Selection from crystals that contain lead by maximum zone-centre phonon frequency without LO shift

The search covers 13 crystals that contain lead, with a target maximum zone-centre phonon frequency without LO shift of 700.4 cm⁻¹ and a tolerance of 30.0 cm⁻¹. The maximum zone-centre phonon frequency without LO shift of one candidate at a time is calculated with PBE in VASP. The volume per atom of each candidate is known from earlier calculations and is listed below.

| candidate | volume per atom (Å³) |
|---|---|
| Li2PbPN (P4/mmm) | 15.589 |
| Cs2GePbBr6 (P4/mmm) | 39.476 |
| HgPbTeSe (Pmm2) | 39.032 |
| VCo2Pb (Heusler) | 14.359 |
| Pb3SeS2 (I4/mmm) | 28.113 |
| SrHfTiPbO6 (Pmmm) | 13.307 |
| BaTi2PbO6 (I4mm) | 14.229 |
| MgPbSeS (Pmm2) | 26.534 |
| Cs2PbCl6 (Fm-3m) | 35.267 |
| PbCl2 (rutile) | 34.494 |
| HfTiPb2O6 (R3m) | 13.633 |
| HfPbO4 (Cmmm) | 13.682 |
| MnPbO3 (P6_3/mmc) | 13.146 |

As a guide, earlier data on crystals that contain lead show that the maximum zone-centre phonon frequency without LO shift is mostly lower for those whose volume per atom is larger. The first candidate is HfTiPb2O6, with a calculated maximum zone-centre phonon frequency without LO shift of 778.2 cm⁻¹. The result is too high. The next candidate, Li2PbPN, has a larger volume per atom (15.589 Å³) and gives 583.5 cm⁻¹. Drawing a straight line through the two latest results gives a volume per atom of roughly 14.415 Å³. Among the candidates left, VCo2Pb (14.359 Å³) is closest and gives 190.1 cm⁻¹. The result of VCo2Pb did not follow the working rule and moved away from the target. Other factors besides the volume per atom are involved, and further candidates are calculated. With the result too low, the search turns to a smaller volume per atom. HfPbO4, with 13.682 Å³, gives 679.9 cm⁻¹. This crystal therefore meets the criterion, and the search stops after four runs.